For 14 crystals of space group Fm-3m, the question is which one has a mean nearest-neighbour distance of 2.3755 Å within 0.0400 Å. Runs use r2SCAN with VASP, one crystal at a time. Known values of mean atomic mass for all candidates:

<table>
<tr><th>candidate</th><th>mean atomic mass (u)</th></tr>
<tr><td>Rb2KInF6</td><td>43.88</td></tr>
<tr><td>Ca6AuSiN2</td><td>49.35</td></tr>
<tr><td>Tl2SeBr6</td><td>107.46</td></tr>
<tr><td>K2NaRhF6</td><td>31.81</td></tr>
<tr><td>ScTaPb2Se6</td><td>111.41</td></tr>
<tr><td>K3LaBr6</td><td>73.56</td></tr>
<tr><td>Sr2AlBiO6</td><td>50.72</td></tr>
<tr><td>Ba2ZnWSe6</td><td>99.77</td></tr>
<tr><td>LaAg3</td><td>115.63</td></tr>
<tr><td>Sr2CuWO6</td><td>51.86</td></tr>
<tr><td>KNa2InF6</td><td>31.39</td></tr>
<tr><td>Sr2MgTeO6</td><td>42.31</td></tr>
<tr><td>Sr2OsGeO6</td><td>53.41</td></tr>
<tr><td>K2CuSbI6</td><td>102.49</td></tr>
</table>

In earlier results for crystals of space group Fm-3m, those whose mean atomic mass is higher mostly have a larger mean nearest-neighbour distance. The selection follows this rule, restricted to crystals of space group Fm-3m.

Starting with ScTaPb2Se6, the calculated mean nearest-neighbour distance is 2.7460 Å. Too high: the search moves to a lower mean atomic mass, choosing K3LaBr6 (73.56 u). The result is 3.1922 Å. The result for K3LaBr6 moved away from the target, against the rule of thumb, so the mean atomic mass is not all that counts. The search continues. The next candidate, KNa2InF6, has a lower mean atomic mass of 31.39 u and gives 2.3263 Å. By linear estimate from the last two results, the target lies near a mean atomic mass of 33.79 u. The closest remaining candidate, K2NaRhF6 at 31.81 u, gives 2.1935 Å. With K2NaRhF6, the result moved the wrong way despite its mean atomic mass. Other factors play a part, and the search goes on. The next candidate, Rb2KInF6, has a higher mean atomic mass of 43.88 u and gives 2.3487 Å. With this result the crystal meets the target of 2.3755 Å, after five runs in all.